This search addresses the pressure at which Rb2S (antifluorite) attains a density of 3.437 g/cm³ (tolerance 0.030 g/cm³), using VASP 6.6.1 at the r2SCAN+rVV10 level. The search was confined to the discrete settings 0, 2, 4 and 6 GPa.

An initial run at 2 GPa yields 3.204 g/cm³.

4 GPa was tried next, because the value so far was too low and pressure raises the density. It gave 3.417 g/cm³.

The tolerance is therefore satisfied, and the search was completed after two runs.